The task was to find a crystal with a formation energy of -3.2191 eV/atom, within 0.1000 eV/atom, among 11 crystals of space group P4/mmm. Calculations used PBEsol in VASP, one crystal after another.

Earlier calculations gave the mean nearest-neighbour distance of each candidate. The table lists them.

```
candidate,mean nearest-neighbour distance (Å)
SrFeSiO2,2.23
Cs2InAuBr6,2.91
Y2ScAlO6,2.03
Ba2VSiO6,2.04
Ti2SnPb3O9,2.12
La2Ti2TeO5,2.20
Cd3SnS4,2.69
Ge2SnPbSe4,2.91
CaSc2ZrO6,2.12
Ta2Al8NiCu,2.62
K4NiPtH4,2.07
```

The choice followed earlier results for crystals of space group P4/mmm. In these, the formation energy was mostly higher where the mean nearest-neighbour distance was larger.

We started with Ge2SnPbSe4. It gave -0.3022 eV/atom. Above the target. A crystal with a smaller mean nearest-neighbour distance was needed. We took K4NiPtH4 (2.07 Å), which gave -0.1272 eV/atom. The result for K4NiPtH4 moved away from the target. This went against the rule of thumb. So mean nearest-neighbour distance was not all that counted. The search went on. With the result above the target, we turned to Y2ScAlO6, whose mean nearest-neighbour distance of 2.03 Å is smaller, and found -3.2247 eV/atom. This was the crystal we were looking for. The search stopped.